We want to find the share of Ge replaced by Si at which TiCo6Ge6 (P6/mmm) has a shear modulus of 108 GPa, give or take 1 GPa. The runs use PET-OMat-S in UPET. The settings available for a run are 33.3, 50, 83.3 and 100 %, and nothing in between.

At 100 %, the first calculation comes out at 130 GPa. With the first run at the end of the range already too high, every remaining candidate lies on one side. The workflow picks 83.3 % and obtains 126 GPa. Still short of the target after a step in the right direction. At 50 %, further along, the value is 112 GPa. A straight line through the last two runs reaches the target at about 40 %. The nearest available setting is 33.3 %, which gives 107 GPa. That is close enough to 108 GPa, and the search ends after four runs.